From a pool of 9 crystals of four elements, one candidate at a time is calculated with WC in GPAW, with the goal of finding a minimum direct gap of 2.2 eV to within 0.1 eV. Prior to these calculations, all structures were relaxed using PBEsol. The mean atomic mass, already known for every candidate, is listed below.

| candidate | mean atomic mass (u) |
|---|---|
| MgZn2Se2S (I-4m2) | 57.51 |
| NaLiAl2O4 (C2/m) | 18.49 |
| AlGaIn2O6 (Cm) | 42.23 |
| GaInAsP (Pm) | 72.61 |
| Al2GaIn2Sb5 (Imm2) | 96.21 |
| AlBPN (R3m) | 20.69 |
| ZnBe2Cd3Te6 (P1) | 98.85 |
| Al4SbAs2P (Pm) | 51.31 |
| SiGeN2O (P2_1) | 28.95 |

For crystals of four elements, earlier data suggest that the minimum direct gap is mostly smaller where the mean atomic mass is higher, which is used to direct the search.

1. The search starts with GaInAsP, yielding 0.3 eV.
2. Since the result lies below the target, the next candidate should have a lower mean atomic mass. The choice is AlGaIn2O6 (42.23 u), giving 1.9 eV.
3. Joining the two most recent results with a straight line indicates a mean atomic mass of roughly 36.53 u. SiGeN2O, at 28.95 u, is the closest remaining choice and returns 3.8 eV.

The search concludes without identifying a suitable crystal. The data gathered so far, together with the search criterion, place the required mean atomic mass in the range 28.95 u to 42.23 u, yet no candidate still awaiting calculation lies in this range. The nearest value, 1.9 eV, belongs to AlGaIn2O6.